# Tuning the mean nearest-neighbour distance of SiSe2 (CdI2 type) by biaxial strain in the (0001) plane

At which biaxial strain in the (0001) plane does the mean nearest-neighbour distance of SiSe2 (CdI2 type) come to 2.4438 Å, within 0.0010 Å? I used HSE06+D3 calculations in VASP to find out. The answer has to come from runs at 0, +0.75, +1.5 and +2.25 %, as I cannot run at any other setting.

I started at +1.5 %, which gives 2.4621 Å. The current value is too high. From physics, stretching a crystal usually moves its atoms apart. The next setting is therefore +0.75 %, and there the value is 2.4533 Å.

A straight line through the two latest runs points to about -0.06 %. The nearest available setting is 0 %, where I obtained 2.4444 Å. That result lies close enough to the target of 2.4438 Å, and the search stops after three runs.